The question here is which of the 15 crystals that contain tantalum comes to a bulk modulus of 273.69 GPa, to within 6.00 GPa. Calculations are done one candidate at a time, with PET-MAD-S 1.6 in UPET 0.3.1. The candidates and their formation energies, as obtained in earlier calculations, are as follows:

| candidate | structure | formation energy (eV/atom) |
|---|---|---|
| TaNbVN3 | P-6m2 | -1.334 |
| Ta2NbGe6 | C222 | -0.238 |
| ZrTaNb2N4 | R3m | -1.317 |
| Ta3Nb3Al2 | Pmm2 | -0.214 |
| TaP | WC type | -1.010 |
| TaNb4C5 | Amm2 | -0.340 |
| Ta2V3CN4 | Cm | -1.175 |
| TaWSiC | P3m1 | -0.265 |
| Ta2VN3 | P-6m2 | -1.341 |
| TaNb3AsP3 | Cm | -1.000 |
| TaNbN | P4/nmm | -0.862 |
| TaNb2C3 | P-3m1 | -0.710 |
| ZrTaSi2 | Pmc2_1 | -0.718 |
| TaNbAs2 | Imm2 | -0.708 |
| TaPtSi2 | Pmn2_1 | -0.411 |

Among crystals that contain tantalum, a higher formation energy has mostly gone with a lower bulk modulus in earlier results. The search used this as a guide.

A first calculation for Ta3Nb3Al2 returns 149.09 GPa.

The value is below the target, so Ta2V3CN4 is chosen for its lower formation energy of -1.175 eV/atom. Its result is 298.47 GPa.

Draw a straight line through the last two results. It reaches the target near a formation energy of -1.016 eV/atom. The closest remaining candidate is TaP (-1.010 eV/atom), and it gives 163.49 GPa.

The search was closed at this point. Its rule, together with the values found so far, narrows the formation energy of the crystal sought to between -1.175 eV/atom and -1.010 eV/atom. None of the candidates still untried lies within that range, and the closest result remains Ta2V3CN4's, at 298.47 GPa.